One of 10 crystals that contain indium with a band gap of 1.04 eV, within a tolerance of 0.07 eV, is sought. The candidates are calculated in turn with G0W0@HSE06, using VASP. Relaxation of the crystal structures had been carried out with r2SCAN before the present calculations were made.

Values of the mean atomic mass, known beforehand for every candidate, are collected in the following table.

\begin{tabular}{lrr}
\hline
candidate & structure & mean atomic mass (u) \\
\hline
Sc2AlInN4 & Cm & 35.97 \\
AlGaIn2Te4 & I-42m & 104.59 \\
Ga3In2As5 & Imm2 & 81.34 \\
InCu2BTe4 & I-4 & 95.39 \\
AlInSbAs & P3m1 & 84.62 \\
In2CdGeP4 & I-42m & 67.32 \\
TaInO4 & P2/c & 59.96 \\
Ga2InAg3S6 & C2/m & 64.19 \\
AlGa2In2As5 & R3m & 77.07 \\
AlInAsP & P3m1 & 61.92 \\
\hline
\end{tabular}

Earlier results for crystals that contain indium show that those with a higher mean atomic mass mostly have a smaller band gap. This is used to guide the choice of candidates. The first candidate is AlInAsP, for which a band gap of 1.87 eV is obtained. The value is too high. The next candidate is therefore AlGa2In2As5, whose mean atomic mass is higher, at 77.07 u, and for which 1.07 eV is obtained. The target of 1.04 eV is met within the tolerance, and the search among the crystals ends here.